Question: at which share of Al replaced by Ga does the mean nearest-neighbour distance of MgAl2O4 (spinel) come to 1.921 Å, within 0.003 Å? I answer it with LDA calculations in SIESTA. Only 0, 25, 50, 75 and 100 % can be computed, so I stay with those.

At 50 % the result is 1.928 Å. Above the target. To find the direction, I add a run at 25 %. It gives 1.920 Å.

That is within the tolerance, so I stop here. An interpolation between runs puts 1.921 Å at about 28.1 %.